Which of 8 crystals of space group P4/mmm that contain antimony has a maximum zone-centre phonon frequency without LO shift of 278 cm⁻¹, to within 20 cm⁻¹? To answer this, the maximum zone-centre phonon frequency without LO shift is calculated for individual candidates in turn, using PBEsol in VASP. Values of the volume per atom from earlier calculations are available for all candidates and are tabulated below.

```
candidate  volume per atom (Å³)
NaTi2SbC                  16.07
Li3Sb                     17.93
K2NbSbO6                  12.61
Ca2InSbO6                 13.27
Li2NbSbO6                 11.97
Li2InSb                   19.79
PbSbNO2                   13.34
Na2NbSbO6                 12.16
```

The selection relies on a trend seen in earlier results for crystals of space group P4/mmm that contain antimony: those with a larger volume per atom mostly have a lower maximum zone-centre phonon frequency without LO shift. The search begins with K2NbSbO6. Its maximum zone-centre phonon frequency without LO shift is calculated as 794 cm⁻¹. The result lies above the target, so Li2InSb is taken next because of its larger volume per atom of 19.79 Å³. It gives 284 cm⁻¹. This is the crystal that was sought, and the search ends.